Tuning the density of HfSeS (Pm) by biaxial strain in the (001) plane

Target: a density of 7.162 g/cm³ for HfSeS (Pm), within 0.009 g/cm³. Calculations with PBE+D3(BJ) in VASP search over biaxial strain in the (001) plane. Only the settings -1.5, -1, -0.5 and 0 % are available for runs.

The first run, at 0 %, gives 6.992 g/cm³. Because stretching a crystal usually lowers its density, a value that is too low points to −1 %. That setting gives 7.107 g/cm³.

A linear estimate from the last two runs puts the target near −1.48 %. The closest setting, −1.5 %, yields 7.167 g/cm³. This is within tolerance of the target, 7.162 g/cm³, and the search ends after three runs.